The task is to find which of 12 carbon-doped crystals reaches a substitution energy of 2.019 eV ±0.080 eV. Candidates are run one by one with PET-OMat-S+D3(BJ) in UPET. Each candidate's change in volume per atom, from earlier calculations:

```
candidate	crystal structure	defect	change in volume (%)
Si2N2O	Cmc2_1	C-doped, cell of 40 atoms	0.59
Ga3AlAs4	P3m1	C-doped, cell of 32 atoms	-3.73
Hf2Si2SeS	P4mm	C-doped, cell of 24 atoms	-1.37
TaNO	P2_1/c	C-doped, cell of 24 atoms	0.59
OsAs2	Pnnm	C-doped, cell of 24 atoms	-1.43
Ga2InAs3	P3m1	C-doped, cell of 36 atoms	-3.29
Si3Ge3N8	P-6	C-doped, cell of 28 atoms	0.99
Mg3N2	P6_3/mmc	C-doped, cell of 70 atoms	0.65
GaAs	zinc blende	C-doped, cell of 32 atoms	-4.10
Ga3As2P	P3m1	C-doped, cell of 24 atoms	-4.01
SiGe3N4O2	P1	C-doped, cell of 30 atoms	0.97
Al2GaIn3N6	Cm	C-doped, cell of 48 atoms	0.59
```

Going by past results for carbon-doped crystals, those with a larger change in volume per atom mostly show a higher substitution energy, and the candidate is chosen accordingly.

Starting with C-doped Ga2InAs3: 2.129 eV.

Above the target. A smaller change in volume per atom is tried with C-doped Ga3AlAs4 (-3.73 %), which gives 2.333 eV.

The result of C-doped Ga3AlAs4 moved away from the target, so the change in volume per atom is only part of the picture. Since the value is too high, the next candidate is C-doped GaAs, whose change in volume per atom is smaller (-4.10 %). Result: 2.013 eV.

It matches 2.019 eV, which ends the search after three runs.